To find the crystal among 12 films that contain lithium whose ionisation energy is 5.01 eV, within 0.10 eV, the candidates were calculated one by one with VASP 6.6.1 at the r2SCAN level.

The table below gives the band gap for each candidate, taken from earlier calculations.

```
candidate	crystal structure	film	band gap (eV)
Li4PH(001)	I4_1/a	9.0 Å	1.83
Li2TiF6(001)	P4_2/mnm	13.6 Å	5.16
LiF(110)	rock salt	4.3 Å	6.57
Li3ICl2(110)	I4/mmm	8.2 Å	5.70
Li2O(111)	antifluorite	10.5 Å	3.44
Li2GeO3(100)	Cmc2_1	9.7 Å	4.50
Li2TiO3(010)	C2/c	12.8 Å	2.29
Li2CN2(100)	I4/mmm	5.5 Å	3.88
Li2MgZrO4(100)	I-4m2	8.4 Å	4.35
LiSbO3(11-20)	R-3	5.2 Å	2.51
Li2SiO3(110)	Cmc2_1	14.0 Å	4.97
Li5NCl2(11-20)	R-3m	9.0 Å	2.09
```

Previous results for films that contain lithium reveal a tendency for a larger band gap to accompany a higher ionisation energy, and the candidates were chosen with this in mind.

1. The search begins with Li2MgZrO4(100), for which the calculation gives 5.53 eV.
2. Since the result is too high, I chose a crystal with a smaller band gap next, namely Li2O(111) (3.44 eV), and it gives 4.10 eV.
3. From a linear estimate based on the last two results, the target lies at a band gap of about 4.02 eV. I therefore chose Li2CN2(100), the nearest remaining candidate with 3.88 eV, which gives 5.02 eV.

This value is sufficiently close to the target, so this crystal is the one the search was aiming for.